For Bi2SbTe3 (P3m1), the aim is a density of 7.80 g/cm³ within 0.01 g/cm³. The biaxial strain in the (0001) plane is varied, and each setting is calculated with PBE+D3(BJ) in VASP. The available settings for this search are -2, -1, 0, +1 and +2 %, so the answer has to be taken from these alone.

A first calculation at -2 % gives a value of 7.94 g/cm³. With the value too high, the choice of the next setting follows from the fact that stretching a crystal usually lowers its density. Accordingly, 0 % is tried next, and it yields 7.80 g/cm³. That meets the target: at 0 %, the value is 7.80 g/cm³.